The aim is to find the biaxial strain in the (001) plane at which HfTiO4 (Pmmm) has an in-plane stress of −5.7 GPa, to within 1.0 GPa. Calculations use PET-MAD-S 1.6 in UPET. Only the settings -2, -1, +1 and +2 % can be used.

We start at +2 %. The result is 10.9 GPa.

The last result is too high, and more stretching needs more tensile stress. The next setting is −1 %. It yields −6.2 GPa. This lies within the tolerance. The search stops here, after two runs.